Among 11 crystals of space group R-3m, the one with a Debye temperature of 414.05 K, within 5.00 K, is sought. The Debye temperature is calculated for one candidate at a time with EAM in LAMMPS.

For each candidate, the mean nearest-neighbour distance has been obtained in earlier calculations. These values are collected in the table below.

| candidate | mean nearest-neighbour distance (Å) |
|---|---|
| Co2Ni2Ag | 2.5099 |
| Co2NiCu | 2.4959 |
| AgAu4 | 2.8655 |
| Fe4Co3 | 2.5226 |
| Fe2Ni5 | 2.4540 |
| Al2Co2Cu | 2.5815 |
| TaW6Mo | 2.7528 |
| Co2Ni4Pd | 2.4980 |
| CoNi3Pd4 | 2.6378 |
| Co5Cu3 | 2.5203 |
| AlNi | 2.5055 |

Candidates were chosen with reference to earlier results for crystals of space group R-3m, which show that a larger mean nearest-neighbour distance mostly goes with a lower Debye temperature. For Fe2Ni5, the first candidate, the Debye temperature is calculated to be 443.10 K. With the result above the target, Co2Ni4Pd is selected next for its larger mean nearest-neighbour distance of 2.4980 Å. This yields 398.43 K. A linear estimate from the two most recent results points to a mean nearest-neighbour distance of about 2.4826 Å. The nearest remaining candidate is Co2NiCu, with 2.4959 Å, for which 411.36 K is obtained. As this value lies within the tolerance of the target, the search among the crystals was concluded with this candidate.